## Biaxial strain in the (0001) plane required for a target density in Cd4Te2SeS (P3m1)

Sought: the biaxial strain in the (0001) plane that gives Cd4Te2SeS (P3m1) a density of 5.40 g/cm³ ± 0.01 g/cm³. Method: r2SCAN. Program: GPAW. Calculations are available only at -1.5, -0.75, 0, +0.75 and +1.5 %.

At 0 %, the calculation yields 5.49 g/cm³.

It is known that stretching a crystal usually lowers its density. As the value so far is too high, the search continued with +0.75 %. The result was 5.44 g/cm³.

The straight line through the previous two results meets the target at roughly +1.35 %, so the next run is at +1.5 %, the closest setting available. It gives 5.40 g/cm³.

This meets the target within the tolerance. No further runs were made.